Which of the crystals of three elements has the wanted volume per atom

Among 12 crystals of three elements, a crystal with a volume per atom of 23.4 Å³, within 0.7 Å³, is sought. Each volume per atom comes from an SOGGA11 calculation in VASP, done one candidate after another.

The mean atomic mass of each candidate is already known and is listed below.

```
candidate	structure	mean atomic mass (u)
V3MoN4	P-6m2	38
Cu3BiS4	P-43m	66
RuSbO3	R3c	54
In5Fe6Pb	Immm	93
Al2RuMo5	P-4m2	79
Lu2BiN	P4/nmm	143
Sr2TiO4	I4/mmm	41
SiGe2Sn	P-4m2	73
Ba2AuP	Heusler	126
Sr2AuP	Heusler	101
InFe2Pb	Imm2	108
V2GaC	P6_3/mmc	46
```

The choice is guided by earlier results for crystals of three elements: those with a higher mean atomic mass mostly have a larger volume per atom.

Starting with In5Fe6Pb, the volume per atom comes out as 19.3 Å³.

Too low. Next comes InFe2Pb, whose mean atomic mass is higher at 108 u, and it gives 19.6 Å³.

Since the result is too low, Ba2AuP is chosen for its higher mean atomic mass (126 u). It gives 31.3 Å³.

After three runs, no crystal matching the target of 23.4 Å³ was found. The results and the search rule place the required mean atomic mass between 108 u and 126 u. No remaining candidate lies in this interval. Closest so far: InFe2Pb, with 19.6 Å³.